Looking for a band gap of 3.4 eV within 0.1 eV among 12 crystals that contain beryllium, calculating one candidate at a time with PBEsol in GPAW with local orbitals. The crystal structures were relaxed beforehand with PBE. Here is the mean atomic mass for every candidate, known before the search:

| candidate | mean atomic mass (u) |
|---|---|
| SrBeS4 (P2_1/c) | 37 |
| BeCo (CsCl type) | 34 |
| BeCdSi2P4 (I-4) | 38 |
| BaBeS4 (P2_1/c) | 46 |
| ZnBeO2 (P3m1) | 27 |
| MgBeS4 (P2_1/c) | 27 |
| SrTiBePb2 (P4/nmm) | 112 |
| CaBeS4 (P2_1/c) | 30 |
| Sc2BeP2Te (P-6m2) | 48 |
| ZnBe3O4 (Amm2) | 20 |
| Sc2BeP2S (P-6m2) | 32 |
| Sc2BeP2Se (P-6m2) | 40 |

Earlier work on crystals that contain beryllium suggests a rule of thumb: where the mean atomic mass is higher, the band gap is mostly smaller. We follow it here.

Starting with ZnBeO2: 2.0 eV. Too low, so we chose ZnBe3O4, with a lower mean atomic mass of 20 u. It gives 3.4 eV. This one fits 3.4 eV within the tolerance, so the search ends here after two runs.